At which share of N replaced by C does Zr7HfN8 (C2/m) have a lattice parameter a of 11.2396 Å, within 0.0100 Å? Calculations with PET-OMat-S in UPET 0.3.1 provide the answer. It is worth keeping in mind that the runs are limited to a fixed set of settings, namely 0, 37.5, 62.5, 75 and 100 %.

We start at 37.5 % and obtain 11.3460 Å. This value lies above the target. One run alone does not tell us in which direction to go, so we try 75 % next and obtain 11.4502 Å.

That step went in the wrong direction. A run on the other side, at 0 %, yields 11.2417 Å. This is within the tolerance of the target, so the search ends here.